This search asks at which strain along [1-100] under uniaxial stress the volume per atom of BiSbTe (P3m1) reaches 32.33 Å³, within 0.02 Å³. PBEsol calculations in GPAW answer it. Runs exist only at the following settings: 0, +1.5, +3 and +4.5 %.

A first run at 0 % returns 32.23 Å³.

The current value is too low, and stretching a crystal usually gives it more volume. The search therefore continues with +1.5 %, where it finds 32.33 Å³. The result is close enough to the target, and no further run is needed.